The question here concerns PtSnSe4 (single layer): what biaxial strain in its plane brings its mean nearest-neighbour distance to 2.568 Å, give or take 0.002 Å? Calculations with PET-OMat-S, carried out in UPET, provide the answer. The settings available for the runs are limited to -1.2, 0, +1.2 and +2.4 %.

A first calculation at 0 % returns 2.571 Å. The result up to this point is too high. It is known that stretching a crystal usually moves its atoms apart, so the setting has to be shifted accordingly, and with -1.2 % the calculation gives 2.563 Å. The search ends without a suitable setting. The results for the neighbouring settings -1.2 % and 0 % lie on either side of the target of 2.568 Å, but neither falls within the tolerance. The closer of the two is 0 %, with 2.571 Å, and a straight line between the two results would reach the target at about -0.5 %.